# Search among crystals of three elements for a target effective electron mass

Starting from 9 crystals of three elements, candidates were calculated one by one with PBE in CP2K to find one with an effective electron mass of 0.7 mₑ, within 0.1 mₑ. Values of the band gap were available from earlier calculations for all candidates. They are collected in the table below.

| candidate | band gap (eV) |
|---|---|
| AlIn2P3 (I-4m2) | 1.110 |
| LuTaO4 (Pmn2_1) | 4.407 |
| Hf5GeN8 (I-4) | 1.798 |
| Sc2GaN3 (Immm) | 0.889 |
| ZrHfS4 (I4_1/a) | 1.050 |
| SrCaSi (Pnma) | 0.506 |
| Cs2SnBr6 (Fm-3m) | 1.207 |
| MgGeO2 (Pm) | 1.184 |
| Ca4MnS5 (P-6m2) | 1.117 |

For crystals of three elements, earlier results indicated that the effective electron mass is mostly larger where the band gap is larger. This was used to pick candidates.

The search began with SrCaSi, whose effective electron mass came out as 0.2 mₑ.

To raise the value, a larger band gap was needed. Cs2SnBr6, with a band gap of 1.207 eV, came next and gave 0.4 mₑ.

The straight line through the two latest results met the target at a band gap of about 2.258 eV, and Hf5GeN8, at 1.798 eV, was the nearest candidate left. It gave 0.7 mₑ.

This crystal satisfied the target within the tolerance, and no further candidates were checked.